Here it is shown how one of 11 crystals of space group R-3 that contain oxygen can be found with a linear thermal expansion coefficient at 300 K within 0.1 ×10⁻⁶/K of 7.7 ×10⁻⁶/K. Each calculation is made with PET-OMAD-S in UPET 0.3.1 and covers a single candidate. From earlier calculations, the shear modulus is already available for every candidate. These values are shown below.

| candidate | shear modulus (GPa) |
|---|---|
| CaMgC2O6 | 44.52 |
| MgSnO3 | 76.17 |
| CdTiO3 | 49.27 |
| TiZnO3 | 53.96 |
| MgSnB2O6 | 87.28 |
| ZrCdO3 | 44.45 |
| CdSnO3 | 41.25 |
| KSbO3 | 32.22 |
| ZnSiO3 | 69.87 |
| CaMgGe2O6 | 65.56 |
| MgCdC2O6 | 47.88 |

In earlier results for crystals of space group R-3 that contain oxygen, crystals with a higher shear modulus mostly showed a smaller linear thermal expansion coefficient at 300 K. Candidates are therefore picked with this trend in mind.

To begin with, the linear thermal expansion coefficient at 300 K of MgCdC2O6 is calculated. It is 9.6 ×10⁻⁶/K.

A higher shear modulus should bring the value down, so ZnSiO3 is chosen, with 69.87 GPa. Its result is 8.2 ×10⁻⁶/K.

A straight line through the last two results puts the target at a shear modulus of about 77.72 GPa. Of the remaining candidates, MgSnO3 comes nearest, with 76.17 GPa, and gives 7.7 ×10⁻⁶/K.

Since the result is close enough to the target, 7.7 ×10⁻⁶/K, this crystal is taken as the answer.